### Finding the biaxial strain in the (100) plane that gives Nb3Al7Ru2 (Fmmm) a set volume per atom

For Nb3Al7Ru2 (Fmmm), the biaxial strain in the (100) plane that gives a volume per atom of 15.567 Å³, within 0.010 Å³, is sought with MACE-MPA-0 calculations in MACE 0.3.16. Available settings for runs: -1.5, -1, -0.5 and 0 %, and none in between.

Starting at −1.5 % gives 15.486 Å³. It is known that stretching a crystal usually gives it more volume. With the current value too low, the next setting is −0.5 %, giving 15.658 Å³. The last two runs, joined by a straight line, point to about −1.03 %. −1 % is the closest available and gives 15.569 Å³. This is within tolerance of the target, 15.567 Å³, and the search ends after three runs.